Calculations with PBE in VASP were used to find the strain along [100] under uniaxial stress at which Ti3Al3Ru2 (Pmm2) has a mean nearest-neighbour distance of 2.627 Å, within 0.001 Å. No runs can be made at settings other than -1.6, -0.8, 0, +0.8 and +1.6 %.

First, a run at 0 % was made, giving 2.624 Å.

The run so far gave a value that is too low, and stretching a crystal usually moves its atoms apart. This points towards +0.8 %, which was run next and gave 2.627 Å. The tolerance is met by this value, so the search was concluded.